Finding the share of As replaced by P that gives Al2SbAs (P3m1) a target mean nearest-neighbour distance

At which share of As replaced by P does the mean nearest-neighbour distance of Al2SbAs (P3m1) reach 2.490 Å, within 0.003 Å? This is answered here by calculations with PET-MAD-S 1.6 in UPET. For reference, the available settings are 0, 33.3, 66.7 and 100 %, and no others.

Starting at 100 %, the calculation gives 2.461 Å. Since the first run already used the outermost setting and fell short, only one side of the range is left to try. With 33.3 %, the value comes out at 2.490 Å. That is close enough to the target of 2.490 Å, and the search stops here.